The task is to find the strain along [110] under uniaxial stress at which Sr2NbRuO6 (I4/m) has a volume per atom of 13.05 Å³, within 0.01 Å³. For this, calculations are made with MACE-MPA-0 in MACE. It should be kept in mind that runs are possible at -3, -2, -1 and 0 % and at no other settings.

The first run is made at −2 %, and a value of 12.96 Å³ is obtained.

The result obtained so far is too low. This can be corrected by using the fact that stretching a crystal usually gives it more volume. On that basis −1 % is chosen, giving 13.02 Å³.

The target has not yet been reached, although the last step went the right way. A run further on, at 0 %, gives 13.07 Å³.

Settings −1 % and 0 % are neighbours, and their results enclose the target, 13.05 Å³. Neither of them is close enough, so the search ends without a match. The best result, 13.07 Å³, is given by 0 %. By linear interpolation, the target would be reached at about −0.4 %.